The task is to determine the pressure at which the mean nearest-neighbour distance of TiSi2O6 (C2) reaches 1.650 Å, within 0.001 Å. This is addressed by calculations with PBE in CP2K. Calculations are available only at the following settings: 0, 2.5, 5, 7.5 and 10 GPa.

The search begins at 0 GPa, which gives 1.654 Å.

At this stage the result is too high. It is known that pressure usually brings the atoms closer together. The search therefore moves to 2.5 GPa, where the value is 1.650 Å.

This satisfies the tolerance, and the search is concluded.